Silicon-doped crystals: a search by substitution energy

We look for a crystal with a substitution energy of 0.6 eV, allowing 0.1 eV. There are 13 candidates, all silicon-doped crystals. The calculations use PET-MAD-S 1.6+D3(BJ) in UPET, one candidate at a time.

The change in volume per atom of every candidate is known from earlier calculations. Here they are.

```
candidate    crystal structure                                                                 defect  change in volume (%)
Y2ScInN4                   R3m                                             Si-doped, cell of 32 atoms                 −0.46
C                      diamond                                             Si-doped, cell of 54 atoms                  3.24
InP                zinc blende                                             Si-doped, cell of 32 atoms                 −2.01
Ga4As3P                  P-43m                                             Si-doped, cell of 32 atoms                  0.48
SrZn2As2                 P-3m1                                             Si-doped, cell of 30 atoms                  0.12
Ga2AsP                      Pm                                             Si-doped, cell of 24 atoms                 −0.18
GaBP2                      R3m                                             Si-doped, cell of 28 atoms                 −1.10
Al5As2P3                 I-4m2                                             Si-doped, cell of 50 atoms                 −0.36
Al3Ga2SbAs4                R3m                                             Si-doped, cell of 30 atoms                 −0.24
ScAlN2                    R-3m                                             Si-doped, cell of 28 atoms                 −0.77
InN                zinc blende                                             Si-doped, cell of 32 atoms                  3.95
GaP                       R-3m  Si-doped, +0.75% biaxial strain in the (0001) plane, cell of 28 atoms                 −0.03
Cu3PSe4                  I-42m                                             Si-doped, cell of 32 atoms                  0.07
```

For silicon-doped crystals, those with a larger change in volume per atom mostly have a higher substitution energy. This guides the choice.

First candidate: Si-doped ScAlN2. Result: 1.6 eV.

This is too high, so we need a smaller change in volume per atom. Si-doped InP has −2.01 %. Its result is 0.6 eV.

So this is the crystal we wanted. It meets 0.6 eV.